Calculations with PBEsol in Quantum ESPRESSO serve to establish the biaxial strain in the (001) plane at which LaMnAu2 (P4/mmm) attains a mean nearest-neighbour distance of 2.883 Å, within 0.002 Å. The available runs are restricted to the settings -1, 0, +1 and +2 %.

Starting at 0 %, the calculation returns 2.871 Å.

The last value was too low. Because stretching a crystal usually moves its atoms apart, the search continued at +1 %, where the value is 2.882 Å.

This meets the target within the tolerance, and the search is concluded.